**The pressure required for a chosen lattice parameter c in SiGeO4 (P-3m1)**

Our task is to locate the pressure that brings the lattice parameter c of SiGeO4 (P-3m1) to 8.9122 Å, within 0.0060 Å, by means of PBE calculations in CP2K. The admissible settings for a run are 0, 2, 4 and 6 GPa. No other values can be treated.

A first calculation at 6 GPa gives a value of 8.8731 Å. Because pressure usually shortens the lattice parameters, a result that is too low tells us on which side of the current setting to look. The next run uses 4 GPa and yields 8.9122 Å. The result therefore meets the target within the tolerance. In total, two runs were needed.